The question addressed here is what biaxial strain in the (0001) plane gives GaS (P6_3/mmc) a maximum zone-centre phonon frequency without LO shift of 384 cm⁻¹, allowing a deviation of 1 cm⁻¹. It is answered by calculations with LDA in CP2K 2026.2. The setting may take the values -2.25, -1.5, -0.75 and 0 % and no others.

At 0 %, the initial calculation yields 369 cm⁻¹. The value from the first run, taken at an end of the range, was too low. Since the search cannot go further in that direction, it proceeds to -1.5 %, where the value is 379 cm⁻¹. A linear estimate from the last two results places the target near -2.25 %, so the next run is made at -2.25 %, yielding 384 cm⁻¹. This result is close enough to the target, within the stated tolerance, and the search ends at this point.

All of the runs discussed so far are collected in the table below, in chronological order.

```
strain (%)	max. phonon at Γ, no LO shift (cm⁻¹)
0	369
-1.5	379
-2.25	384
```